We look for the biaxial strain in the (110) plane that brings the density of MnNi (CsCl type) to 7.65 g/cm³, to within 0.02 g/cm³, with PBE calculations run in GPAW. You can run the calculation at -1.2, 0, +1.2 and +2.4 %, but at no other setting.

The first run, at 0 %, gives 7.77 g/cm³. The current result is too high. Because stretching a crystal usually lowers its density, the step goes to +2.4 %. It gives 7.55 g/cm³. A linear estimate based on the last two runs gives about +1.3 %. The closest setting available is +1.2 %, with 7.66 g/cm³. The result is close enough to 7.65 g/cm³, and the search ends here.